For Ta2O5 (Cm), we look for the strain along [001] under uniaxial stress that gives a volume per atom of 13.13 Å³, accepting a deviation of 0.01 Å³. The runs are done with SevenNet at the SevenNet-0 level. For this question, only the settings -1.6, -0.8, 0, +0.8 and +1.6 % are open to us in the runs.

The first run, at 0 %, gives 13.23 Å³. Known from physics: stretching a crystal usually gives it more volume. With the current value too high, the search moves to −0.8 % and obtains 13.18 Å³.

Drawing a straight line through the last two results, we expect the target near −1.60 %. The closest setting we can use is −1.6 %. It gives 13.13 Å³. The result is within the tolerance, which completes the search. In total we made three runs.